Candidates from a set of 10 crystals of three elements are calculated in turn, with CHGNet 0.3.0 in the chgnet package, until one has a maximum zone-centre phonon frequency without LO shift within 20 cm⁻¹ of 106 cm⁻¹.

Earlier calculations provide the following mean nearest-neighbour distance for the candidates.

```
candidate                   mean nearest-neighbour distance (Å)
HfGeO4 (I-4m2)                                           1.9489
Al2SbP (P3m1)                                            2.4498
Fe3SbO7 (R3m)                                            1.9142
CsPbBr3 (cubic perovskite)                               3.2633
Cd5CoO6 (P3m1)                                           2.1622
Na2Be2O3 (P2_1/c)                                        1.8102
TaInO3 (R32)                                             2.1100
WSiO4 (P-42_1m)                                          1.8315
SrCaO4 (I422)                                            1.8475
Fe3TeO6 (R3)                                             2.0329
```

For crystals of three elements, earlier results indicate that the maximum zone-centre phonon frequency without LO shift is mostly lower where the mean nearest-neighbour distance is larger. This serves as a guide.

1. Starting with Cd5CoO6, the result is 439 cm⁻¹.
2. This is too high, so a crystal with a larger mean nearest-neighbour distance is next: Al2SbP, with 2.4498 Å. It gives 361 cm⁻¹.
3. To bring the value down, a candidate with a larger mean nearest-neighbour distance is taken: CsPbBr3, at 3.2633 Å. The result is 97 cm⁻¹.

The result matches the target of 106 cm⁻¹ within the tolerance. This crystal is the one looked for.